**Progress on a search of crystals that contain titanium by maximum zone-centre phonon frequency without LO shift**

Among 12 crystals that contain titanium, we want one with a maximum zone-centre phonon frequency without LO shift of 394.28 cm⁻¹, accepting a deviation of up to 20.00 cm⁻¹. The candidates are run one by one with MACE-MPA-0 in MACE. For each candidate, the mean nearest-neighbour distance is known from previous calculations, as listed below.

```
candidate,structure,mean nearest-neighbour distance (Å)
TiWO5,Amm2,1.913
TiRuSi4,R-3m,2.463
LiLaTi2O6,P4/mmm,2.094
RbTiCuN2,P-4m2,2.215
Ti3NbB4,Pm,2.093
BaTiPbO4,I4mm,2.167
TiVC,P3m1,2.064
TiCdSeO2,P4/mmm,2.237
TiNi2PdGe4,Pm,2.450
Zr2TiPb3O9,Amm2,2.081
HfTi2IrSi4,Pm,2.486
Hf2TiSnO8,P-42m,1.992
```

Earlier results for crystals that contain titanium show that those with a larger mean nearest-neighbour distance mostly have a lower maximum zone-centre phonon frequency without LO shift. We use this to guide the choice of candidates.

We started with TiRuSi4, which gives 354.68 cm⁻¹. That is too low, so the next candidate should have a smaller mean nearest-neighbour distance. We chose TiCdSeO2, whose mean nearest-neighbour distance is 2.237 Å, and it gives 403.60 cm⁻¹. This is within the tolerance, so this crystal is the one sought.